For LiCoO2 (R-3m), the question is which biaxial strain in the (0001) plane yields a mean nearest-neighbour distance of 2.009 Å, within 0.001 Å. The answer is sought through MACE-MPA-0 calculations performed with MACE 0.3.16. Results can be obtained at 0, +1, +2 and +3 %. Intermediate or additional settings are not available.

Starting at 0 %, the value obtained is 2.000 Å. At this stage the result is too low. It is known that stretching a crystal usually moves its atoms apart. The search therefore moves to +2 %, where the value is 2.018 Å. From the last two runs, a linear estimate puts the target at approximately +1.0 %. The nearest setting that can be used is +1 %, which gives 2.009 Å. This meets the target within the tolerance. The search concludes after three runs.